Screening crystals of space group R-3m for a target linear thermal expansion coefficient at 300 K

Among 9 crystals of space group R-3m, we search for one with a linear thermal expansion coefficient at 300 K of 10.51 ×10⁻⁶/K, within 0.80 ×10⁻⁶/K. Candidates are calculated one at a time with PET-OMAD-S in UPET.

The Debye temperature of each candidate is known from earlier calculations:

```
candidate  elastic Debye temperature (K)
NaBiS2                             256.5
K4CdP2                             189.8
K4ZnP2                             208.8
Y2ScAlN4                           649.9
Li3Al2                             588.0
InTlS2                             220.2
SnPbSe2                            191.9
K4HgP2                             169.9
Nb2MoB6                            784.8
```

The choice is guided by earlier results for crystals of space group R-3m: where the Debye temperature is higher, the linear thermal expansion coefficient at 300 K is mostly smaller.

The search begins with K4CdP2, at 31.31 ×10⁻⁶/K. This is too high, so a crystal with a higher Debye temperature is next: Nb2MoB6, at 784.8 K. It gives 9.20 ×10⁻⁶/K. The result is too low. Next is Y2ScAlN4, whose Debye temperature is lower (649.9 K), giving 10.80 ×10⁻⁶/K. The result meets the target of 10.51 ×10⁻⁶/K within tolerance, and the search ends with this crystal after three runs.